Target: a volume per atom of 22.492 Å³, within 0.800 Å³. The candidates are 15 crystals that contain indium. Their volume per atom is calculated one by one with LDA in SIESTA 5.4.2.

Each candidate's mean atomic mass is given in the following table.

| candidate | mean atomic mass (u) |
|---|---|
| Y3Al2InN6 (P3m1) | 43.30 |
| In3SbAs2 (I-4m2) | 102.68 |
| AlGa4InSe3S3 (Cm) | 62.82 |
| Sc2Ga2InN5 (Imm2) | 41.42 |
| InAgAu3 (P3m1) | 162.72 |
| GaIn5As4N2 (P1) | 80.96 |
| LiInO (P4/mmm) | 45.92 |
| GaInAs2 (P3m1) | 83.60 |
| Ga2In4Sb3As3 (Pmn2_1) | 99.06 |
| AlInSbP (P3m1) | 73.63 |
| InCdBiTe (R3m) | 140.95 |
| In4Pt (Im-3m) | 130.87 |
| GaIn2BiSb2 (Imm2) | 125.31 |
| In4As3N (P-43m) | 87.26 |
| Li2InPb (Heusler) | 83.97 |

Among crystals that contain indium, a higher mean atomic mass mostly goes with a larger volume per atom. Earlier results show this. The choice of candidate follows from it.

The search starts with GaInAs2. The result is 25.187 Å³. Too high. The next pick is AlInSbP, whose mean atomic mass is lower, at 73.63 u. The result is 26.597 Å³. For AlInSbP, the value went the wrong way. The rule of thumb failed here. The mean atomic mass alone does not decide. The search continues. With the result above the target, the next choice is LiInO, which has a lower mean atomic mass of 45.92 u. Its result is 12.810 Å³. The last two results define a straight line. It reaches the target at a mean atomic mass of roughly 65.38 u. AlGa4InSe3S3, at 62.82 u, is the nearest remaining crystal. It yields 23.019 Å³. It matches the target of 22.492 Å³. The search stops after four runs.